**Setting the lattice parameter c of SiGeO4 (Fmmm) by adjustment of pressure**

The objective is a lattice parameter c of 12.93 Å for SiGeO4 (Fmmm), to within 0.03 Å, by adjusting the pressure. Each run is a PBE calculation in GPAW. Only the following settings can be evaluated: 0, 3, 6 and 12 GPa.

An initial run is made at 0 GPa and gives 13.60 Å. With the result too high, the next setting is chosen on the side indicated by physics: pressure usually shortens the lattice parameters. The run at 3 GPa returns 13.44 Å.

Drawing a straight line through the two most recent results gives an estimate of about 12.6 GPa. At 12 GPa, the nearest setting available, the value is 12.93 Å. The result is close enough to the target, and the search stops after three runs.